### Which biaxial strain in the (001) plane gives ZrHf3O8 (P1) the band gap I want

Goal: a band gap of 4.13 eV for ZrHf3O8 (P1), within 0.01 eV, by adjusting the biaxial strain in the (001) plane. Calculations: optB88-vdW, CP2K 2026.2. I used structures that had already been relaxed with PBEsol. The only settings available for runs are 0, +0.5, +1 and +1.5 %.

First run: 0 %, result 4.17 eV. Since the starting setting was already an extreme one and the result was too high, I could only move in one direction. The next run, with +1 %, gives 4.10 eV.

From a linear estimate over the last two runs, the target should be near +0.57 %. The nearest setting I can use is +0.5 %: 4.13 eV. This lies within the tolerance, which ends the search after three runs.